To identify which of 15 crystals of space group P6/mmm has a density of 6.999 g/cm³ within 0.200 g/cm³, we compute the density of individual candidates sequentially with PBE in the unnamed plane-wave code.

The mean atomic mass of each candidate, already known, is listed below.

| candidate | mean atomic mass (u) |
|---|---|
| Mg3TeSe2 | 60 |
| Mg2O | 22 |
| ZrGa2Se2 | 78 |
| Pt2Br3 | 126 |
| In3H | 86 |
| Sn | 119 |
| TaBr4 | 100 |
| SnSe4 | 87 |
| Pb3Se | 175 |
| Ti2PtTe2 | 109 |
| SiB3 | 15 |
| SrCo2 | 68 |
| RuB5 | 26 |
| Si5Ge2 | 41 |
| Al2SiO | 25 |

Within crystals of space group P6/mmm, a higher mean atomic mass has mostly been found together with a higher density in previous results, and this observation informs which candidate is examined next. We begin with Mg2O, for which the density comes out as 2.092 g/cm³. The result being too low, the search proceeds to Pt2Br3, whose mean atomic mass of 126 u is higher. It returns 6.877 g/cm³. This identifies the crystal sought, and no further candidates need to be examined.